**The volume per atom of SiGe2Sn (P-4m2) as a function of biaxial strain in the (100) plane**

The aim is to find, by calculation with SevenNet-l3i5 in SevenNet, the biaxial strain in the (100) plane for which the volume per atom of SiGe2Sn (P-4m2) equals 25.42 Å³ within 0.03 Å³. Calculations are available at -0.75, 0, +0.75 and +1.5 % and at no other settings.

At 0 %, the starting point, the result is 25.21 Å³. With the current result too low, the next step follows from the fact that stretching a crystal usually gives it more volume. That step is +0.75 %, and its value is 25.41 Å³. This lies within the tolerance of the target, and the search ends after two runs.